This part searches for a value of the biaxial strain in the (11-20) plane that brings the mean nearest-neighbour distance of TaNbN2 (P-3m1) to 2.214 Å. Results within 0.001 Å count as a match. The method is PBEsol, and the program is GPAW. Runs are possible only at the following settings: -0.75, 0, +0.75 and +1.5 %.

The first calculation is at +0.75 %. The result is 2.220 Å. So far the result is too high. Since stretching a crystal usually moves its atoms apart, the next setting should be -0.75 %. The run with -0.75 % gives 2.203 Å. The last two runs define a straight line. This line reaches the target at roughly +0.22 %. The run at the nearest setting, 0 %, gives 2.213 Å. The result matches 2.214 Å within the tolerance. So the search stops after three runs.